Target: a maximum zone-centre phonon frequency without LO shift of 159.8 cm⁻¹, within 20.0 cm⁻¹, among 13 crystals that contain antimony. Each candidate is calculated separately with PBEsol in VASP. The volume per atom of each candidate, known from earlier calculations, is listed below.

| candidate | volume per atom (Å³) |
|---|---|
| LiCdSb (P6_3mc) | 23.58 |
| Al3GaSb2As2 (Pmm2) | 25.90 |
| InBSb2 (R3m) | 25.57 |
| GaIn2Sb2As (I-4m2) | 30.43 |
| BSbP2 (P3m1) | 17.26 |
| MgTiSb2S6 (R3) | 21.56 |
| In2BiSbS4 (C2/m) | 24.25 |
| KCdSb (P6_3mc) | 38.36 |
| AlGa4Sb5 (R3m) | 28.71 |
| BaMg2Sb2 (P-3m1) | 31.65 |
| CaLiSb (P4/nmm) | 24.35 |
| BaSb2O6 (P-31m) | 15.75 |
| GaSbN2 (R-3m) | 12.24 |

Trend for crystals that contain antimony from earlier results: larger volume per atom, mostly lower maximum zone-centre phonon frequency without LO shift. The search follows this trend.

The first candidate is InBSb2. Its maximum zone-centre phonon frequency without LO shift comes out as 513.8 cm⁻¹. The result is too high. KCdSb, with a larger volume per atom of 38.36 Å³, follows and gives 158.1 cm⁻¹. This crystal satisfies the tolerance for the target value 159.8 cm⁻¹, which ends the search after two runs.